## Finding the biaxial strain in the (0001) plane that gives WN (WC type) its target volume per atom

At which biaxial strain in the (0001) plane does the volume per atom of WN (WC type) hit 10.56 Å³, within 0.02 Å³? We find out by running r2SCAN calculations in VASP. For this study, runs are limited to -1.2, 0, +1.2 and +2.4 %, with nothing in between.

At 0 %, the first result is 10.25 Å³.

So far the result is too low. We know that stretching a crystal usually gives it more volume, so that points to +1.2 % as the next setting. It gives 10.40 Å³.

A linear estimate from the last two points puts the target near +2.5 %, so we run the closest setting, +2.4 %, and get 10.56 Å³.

That result is within the tolerance, which wraps up the search after three runs.

The runs described above are gathered in the following table, listed in the order they were run.

```
strain (%)	volume per atom (Å³)
0	10.25
1.2	10.40
2.4	10.56
```